The strain normal to the plane of LiAlO2 (R-3m) depends on the biaxial strain in the (0001) plane. The aim is a value of 0.70 %, within 0.10 %. The runs use rigid-ion Morse in LAMMPS 22 Jul 2025. Calculations are available only at -2.4, -1.2, +1.2 and +2.4 %.

The search starts at +2.4 %. The result is -1.44 %. A result that is too low calls for a change of setting. The change is chosen because a crystal that is stretched in a plane usually gets thinner across it. -1.2 % is taken next. It yields 0.72 %. This is within the tolerance. The search ends here.